Volume per atom of Tl3PBr6 (Fm-3m) as a function of pressure

This search finds the pressure that brings the volume per atom of Tl3PBr6 (Fm-3m) to 34.419 Å³, with a tolerance of 0.100 Å³. All runs were done with PET-OMat-S in UPET. Keep in mind that the calculations are available at 0, 0.5, 1 and 1.5 GPa and at no other settings.

At 0.5 GPa, the result is 35.241 Å³. At this point the result is too high. It is known that pressure lowers the volume per atom. Following that, the next run uses 1.5 GPa, and the value there is 33.646 Å³. A straight line through the last two runs reaches the target at about 1.02 GPa. The nearest available setting is 1 GPa, which gives 34.427 Å³. This is acceptably close to the target of 34.419 Å³, so the search is complete.

The following table gives each run in turn, in the same order as they were made.

| pressure (GPa) | volume per atom (Å³) |
|---|---|
| 0.5 | 35.241 |
| 1.5 | 33.646 |
| 1 | 34.427 |